### Finding the biaxial strain in the (001) plane that gives K2TaNbO6 (Fm-3m) a chosen density

Runs in UPET with PET-OMat-S are used to find the biaxial strain in the (001) plane at which the density of K2TaNbO6 (Fm-3m) comes to 5.86 g/cm³, to within 0.01 g/cm³. The choice is restricted to -2.4, -1.6, -0.8 and 0 %.

A first run is made at 0 %. It gives 5.64 g/cm³. -0.8 % is tried next because the value so far is too low and stretching a crystal usually lowers its density. The result is 5.71 g/cm³. The last two runs, joined by a straight line, point to about -2.51 %. The run is made at -2.4 %, the nearest setting, and gives 5.86 g/cm³. That is within the tolerance, so the search ends here.